Let's find which pressure brings the lattice parameter c of ZrB2 (P6/mmm) to 3.483 Å, within 0.002 Å. The calculations use PBEsol in VASP. The set of possible runs is limited to 0, 2.5, 5, 7.5 and 10 GPa.

We start at 0 GPa and get 3.508 Å.

The value so far is too high. We know that pressure usually shortens the lattice parameters, so the next setting should lie on the side that corrects this. That points to 5 GPa, which gives 3.483 Å. That meets the target of 3.483 Å within the tolerance. The search took two runs in total.